### Screening crystals that contain gallium by formation energy

Which of 14 crystals that contain gallium has a formation energy of -2.2778 eV/atom, to within 0.0900 eV/atom? The formation energy is calculated for one candidate at a time, with PBE in VASP 6.6.1. The mean atomic mass needs no calculation, as it is known for all candidates. It is shown in the table below.

```
candidate       structure  mean atomic mass (u)
Ga7SbAs2P4            R3m                    63
AlGa2InSb4             P1                    96
Hf2NbVGa12           P4mm                    84
Ga6AsN5              P31m                    47
DyGa3Ni2           P6/mmm                    82
Mg3Zn3Al3GaO12         Cm                    28
Y2GaInN4            P-42m                    52
Al3GaB2As5P            Cm                    48
Y2AlGa2N5            I4mm                    41
SrYGaO4              I4mm                    44
AlGaInAs3            Imm2                    73
GaP                  R-3m                    50
GaAuTe2            I4/mcm                   130
Zn3Ga4Ni7              R3                    63
```

Previous work on crystals that contain gallium shows that a higher mean atomic mass mostly comes with a higher formation energy, which gives us a sensible order in which to try the candidates.

The search begins with Al3GaB2As5P, for which the result is -0.1607 eV/atom. The result is above the target, so we move to a crystal with a lower mean atomic mass. We choose Mg3Zn3Al3GaO12 (28 u), which gives -2.2856 eV/atom. That is within the tolerance, so the search ends here after two runs.